Using r2SCAN+D3(BJ) in VASP, the lattice parameter a of RuO4 (C2/c) is calculated at several values of the pressure until it comes to 8.9564 Å, within 0.0300 Å. Only the following settings can be run: 0, 1.5, 3 and 6 GPa.

We start at 0 GPa and obtain 9.1428 Å. Current value: too high. Because pressure usually shortens the lattice parameters, the search moves toward 1.5 GPa. Result: 8.9367 Å. This is within the tolerance, so the search stops here. Exactly 8.9564 Å would correspond to about 1.36 GPa, interpolated between the runs.